## Search among crystals that contain carbon for a target band gap

This section describes a search among 11 crystals that contain carbon for a band gap of 3.2 eV, with a tolerance of 0.1 eV. Calculations are performed with PBEsol+D3(BJ) in GPAW, one candidate at a time. For each candidate, the mean nearest-neighbour distance obtained in earlier calculations is shown below.

```
candidate	mean nearest-neighbour distance (Å)
LiC (I4_1/acd)	1.716
Ga4C (P-43m)	2.039
Si3SnC2 (P321)	1.898
SrMg2CO (P3m1)	2.295
GeC (wurtzite)	1.970
GeC (P6_3/mmc)	1.862
SiC (P3m1)	1.879
GeC (rock salt)	2.153
LiInC (half-Heusler)	2.294
GeSiC2 (P-4m2)	1.908
SiC (rock salt)	2.008
```

Among crystals that contain carbon, earlier results show that the band gap is mostly smaller where the mean nearest-neighbour distance is larger. The candidates are chosen with this in mind. The first candidate is SiC (P3m1), for which a band gap of 1.6 eV is obtained. A smaller mean nearest-neighbour distance is sought in the next candidate because the last result lies below the target. This leads to LiC, with 1.716 Å, which gives 3.2 eV. The target is thereby met within the tolerance, and this crystal is taken as the one looked for.